Reaching a target density in Ba2SrO3 (Cmcm) by varying the pressure

Which pressure gives Ba2SrO3 (Cmcm) a density of 6.17 g/cm³, within 0.02 g/cm³? We find out by calculation with r2SCAN+D3(BJ)+SOC in the unnamed plane-wave code. Only the settings 0, 1.5, 3, 4.5 and 6 GPa are open to us.

We begin at 0 GPa. The result is 5.95 g/cm³. So far the value is too low. We know that pressure raises the density. The search therefore moves to 1.5 GPa. The result is 6.06 g/cm³. Draw a straight line through the last two results. It meets the target near 3.0 GPa. We run the nearest setting, 3 GPa, and get 6.16 g/cm³. The result is close enough to 6.17 g/cm³. The search is complete after three runs.